At which pressure does the band gap of In2PI (P-6m2) come to 0.249 eV, within 0.040 eV? I answered this with calculations using PBE+D2 in Quantum ESPRESSO. Before these calculations, I relaxed all structures with rev-vdW-DF2. Only 0, 1, 2 and 4 GPa can be used as settings.

I started at 0 GPa, which gives 0.828 eV.

First run: an extreme setting, and the value is too high. There is nothing further out in that direction, so the search moves the other way. 2 GPa gives 0.235 eV.

This meets the target: at 2 GPa, the value is 0.235 eV.